The aim here is to find the pressure at which the volume per atom of CrRuCN (P6_3mc) reaches 8.732 Å³, within 0.010 Å³. Calculations with PBEsol in GPAW provide the answer. Runs are available at 0, 2.5, 5 and 7.5 GPa and at no other settings.

The first run, at 2.5 GPa, gives 8.859 Å³.

It is known that pressure lowers the volume per atom. Since the value found so far is too high, the search shifts accordingly to 5 GPa, where the result is 8.792 Å³.

On a linear estimate, the target lies at about 7.2 GPa. The nearest setting that can be used is 7.5 GPa, and it gives 8.727 Å³.

The result sits close enough to the target to count as a hit, and the search finishes after three runs.

Here is the full set of runs, in the order in which they were performed.

```
pressure (GPa)  volume per atom (Å³)
2.5                            8.859
5                              8.792
7.5                            8.727
```